Take PdPt2IrSi4 (Pm). Which strain along [001] under uniaxial stress gives it a density of 11.47 g/cm³, to within 0.01 g/cm³? We'll find out by running PET-OMAD-S in UPET 0.3.1. Runs are possible at -2.4, -1.6, -0.8 and 0 %. That's the full list.

At 0 %, the result is 11.41 g/cm³. That's our starting point. So far the value is too low. We know that stretching a crystal usually lowers its density. So the next setting is -1.6 %. It gives 11.47 g/cm³. Close enough to 11.47 g/cm³. We can stop.